Goal: among 12 crystals that contain titanium, a crystal with a maximum zone-centre phonon frequency without LO shift of 306.74 cm⁻¹ (within 20.00 cm⁻¹). Each candidate was run singly with PET-MAD-S 1.6+D3(BJ) in UPET. For each candidate the mean nearest-neighbour distance had been calculated before. The table gives these values.

```
candidate   structure  mean nearest-neighbour distance (Å)
Hf3TiSe4S4       P3m1                                 2.55
TiPt2Se4S2         Cm                                 2.44
Ti3Ga        P6_3/mmc                                 2.77
ZrTiPt2Si2     Pmn2_1                                 2.51
ZrHf2TiO8        C222                                 2.01
TiSnS4            I-4                                 2.29
Ba2ZrTiO6        Amm2                                 2.12
Ba2TiPbO6       Fm-3m                                 2.18
TiSe5            Cmcm                                 2.50
TiCdCl6            C2                                 2.38
TiSn2S6          C2/m                                 2.50
BaCaTi2O6      P4/mmm                                 2.09
```

Previous results for crystals that contain titanium had shown that the maximum zone-centre phonon frequency without LO shift was mostly lower where the mean nearest-neighbour distance was larger. This was used to pick candidates. Started with Hf3TiSe4S4, which gave 330.96 cm⁻¹. Result too high. Moved to a larger mean nearest-neighbour distance with Ti3Ga (2.77 Å): 293.77 cm⁻¹. With 293.77 cm⁻¹, Ti3Ga was close enough to 306.74 cm⁻¹. The search ended after two runs.